For ZnNiSn2 (P-3m1), the density should come to 8.12 g/cm³, within 0.01 g/cm³. Calculations with PBEsol in SIESTA determine the biaxial strain in the (11-20) plane needed. Calculations are available only at the following settings: -1.5, -1, -0.5 and 0 %.

A first calculation at -1 % yields 8.08 g/cm³. The value so far is too low. Since stretching a crystal usually lowers its density, the next run moves to -1.5 %, which gives 8.12 g/cm³. With this value inside the tolerance, no further runs are needed.